**Screening crystals that contain silicon by minimum optical phonon frequency**

The task is to find which of 10 crystals that contain silicon has a minimum optical phonon frequency of 86.76 cm⁻¹, within 9.00 cm⁻¹. The minimum optical phonon frequency is calculated for one candidate at a time, with r2SCAN in VASP. For each candidate, the volume per atom is known from previous calculations. The table collects these values.

```
candidate           volume per atom (Å³)
HfSiGe2 (P-4m2)                     24.7
YRu2Si2 (I4/mmm)                    16.6
ThFe2Si2 (I4/mmm)                   15.6
ScNi2Si2 (I4/mmm)                   13.7
SiGe5 (P-3m1)                       22.3
Si5C3 (P-43m)                       12.5
YRh2Si2 (I4/mmm)                    16.3
Fe3Si (Cu3Au type)                  11.6
SiSn2C (P-4m2)                      21.3
Si3N4 (I-43d)                        9.5
```

Earlier results cover crystals that contain silicon. In them, a lower minimum optical phonon frequency usually accompanies a larger volume per atom. That trend guides which candidate comes next. A first calculation for ThFe2Si2 gives 130.88 cm⁻¹. The result is above the target. So a crystal with a larger volume per atom comes next: YRh2Si2, at 16.3 Å³. It yields 136.38 cm⁻¹. The value for YRh2Si2 lies further off than before. Other things besides the volume per atom matter. The search proceeds. We are too high. A crystal with a larger volume per atom should help. SiSn2C has 21.3 Å³ and gives 90.43 cm⁻¹. That is the crystal looked for. No further candidates are needed.